This search asks which of 12 crystals with the rock-salt structure has a maximum zone-centre phonon frequency without LO shift of 293 cm⁻¹, within 10 cm⁻¹. We calculate the maximum zone-centre phonon frequency without LO shift with TPSS in VASP, one candidate at a time.

From earlier calculations, the volume per atom of every candidate is known:

```
candidate	volume per atom (Å³)
ZrN	12.10
PbSe	29.77
CeN	15.95
HfC	12.49
CaO	14.00
ScN	11.49
LaBi	36.50
InN	12.87
CdO	13.34
LaSb	34.85
CeS	22.70
CdS	20.59
```

The search draws on a trend from earlier results: crystals with the rock-salt structure with a larger volume per atom mostly have a lower maximum zone-centre phonon frequency without LO shift.

1. We start with LaSb, whose maximum zone-centre phonon frequency without LO shift comes out as 122 cm⁻¹.
2. The result falls short of the target. We pick CeS, with a smaller volume per atom of 22.70 Å³, and obtain 288 cm⁻¹.

With this result inside the tolerance, the search is complete.